Screening of crystals that contain gallium for a target Young's modulus

Among 12 crystals that contain gallium, one with a Young's modulus of 90.2 GPa, within 4.0 GPa, is to be found. Candidates are calculated one at a time with PET-MAD-S 1.6 in UPET 0.3.1.

Known formation energy of the candidates, from previous calculations:

```
candidate    structure  formation energy (eV/atom)
AlGaIn4N6         P3m1                     -0.3822
Al2Ga4As3N3       P3m1                     -0.4081
AlGaCu2Te4          Pc                     -0.3959
Ga2InBi2P         P3m1                     -0.0502
Al3GaSbAs3         R3m                     -0.4617
AlGa3Bi4         P-43m                     -0.0189
AlGa5Sb5P           Cm                     -0.2549
Al2Ga2SbAs3       Fmm2                     -0.4378
Sc5GaN6             Cm                     -1.8010
GaIn3Sb3P         Amm2                     -0.2463
Ga2Cu2Te3S          C2                     -0.4255
GaIn5Sb3P3          Pm                     -0.2469
```

Earlier results for crystals that contain gallium show that those with a higher formation energy mostly have a lower Young's modulus. This was used to guide the choice. The search starts with Sc5GaN6, for which a Young's modulus of 171.3 GPa is obtained. The result is too high, so a crystal with a higher formation energy is taken next: Al3GaSbAs3, with -0.4617 eV/atom. It gives 91.4 GPa. With 91.4 GPa, Al3GaSbAs3 meets the target. This took two runs.